In this exercise we ask at which biaxial strain in the (0001) plane the longitudinal speed of sound of AlInP2 (P3m1) reaches 5.861 km/s, within 0.010 km/s. We answer it with PBEsol calculations in Quantum ESPRESSO 7.5. The available settings are limited to -1.6, -0.8, 0, +0.8 and +1.6 %.

Run one is at 0 % and yields 5.803 km/s.

We are below the target and need a second point to find the direction. At −0.8 %, the result is 5.855 km/s.

This meets the target of 5.861 km/s within the tolerance, which took two runs in all.